Target: a density of 2.506 g/cm³ for Rb4SeS4 (P-43m), with a tolerance of 0.040 g/cm³. We vary the share of Rb replaced by K and calculate each case with PBE in GPAW. The settings we can actually compute are 0, 25, 50, 75 and 100 %, and no others.

Run one, at 25 %: 2.704 g/cm³.
That is too high. One run does not tell us which way to go, so we try 0 % next and get 2.872 g/cm³.
The linear estimate from the last two runs is about 54 %. The nearest setting we can use is 50 %: 2.527 g/cm³.
That is within the tolerance, so the search stops here.